Our target is a lattice parameter a of 4.812 Å for Cu4SnN4 (P-43m), within 0.001 Å. We vary the share of N replaced by C and calculate each setting with PBE in VASP. At present the workflow accepts just the settings 0, 6.25, 12.5 and 25 %.

We begin with a run at 25 %, which gives 4.816 Å.

At the outermost setting the first run gives a value that is too high. The remaining candidates all lie on one side, and the next run, with 12.5 %, gives 4.812 Å. This falls within the tolerance, which completes the search in two runs.